Calculations in CP2K 2026.2 with rev-vdW-DF2 give the Young's modulus of one candidate at a time. The search covers 13 crystals of the CsCl type. The target is 86.2 GPa, within 9.0 GPa.

Each candidate has a known mean nearest-neighbour distance. These values come from earlier calculations and are listed below.

```
candidate  mean nearest-neighbour distance (Å)
GaRu                                     2.622
ScPt                                     2.843
ScCu                                     2.803
ZrZn                                     2.879
OsSi                                     2.560
ScAg                                     2.956
AlNi                                     2.497
ScCd                                     3.048
HfRu                                     2.798
HfOs                                     2.800
AlIr                                     2.606
LaZn                                     3.257
RuSi                                     2.547
```

Among crystals of the CsCl type, a larger mean nearest-neighbour distance mostly goes with a lower Young's modulus. Earlier results show this. We use it to pick the next candidate.

For OsSi, the first candidate, the calculation gives 337.5 GPa. Above target, so the search turns to a larger mean nearest-neighbour distance. LaZn has 3.257 Å and gives 66.4 GPa. The value is below the target. Next is ScCd, with a smaller mean nearest-neighbour distance of 3.048 Å. It gives 84.7 GPa. This is within the tolerance. It is the crystal we were looking for.